The question addressed here is at which strain along [100] under uniaxial stress the volume per atom of LiHO (P4/nmm) comes to 8.351 Å³, allowing a deviation of 0.005 Å³. Calculations with PBE+D3(BJ), run in VASP 6.6.1, are used to answer it. Runs can be carried out at -1.5, -0.75, 0, +0.75 and +1.5 % and at no other settings.

At 0 %, the starting point, the calculation yields 8.327 Å³.

The value so far was too low, and since stretching a crystal usually gives it more volume, the search moved to +1.5 %, which gave 8.374 Å³.

According to a linear estimate based on the last two runs, the target is reached at about +0.77 %. The nearest available setting is +0.75 %, where the result is 8.351 Å³.

This is within the tolerance of the target, so the search ended here after three runs.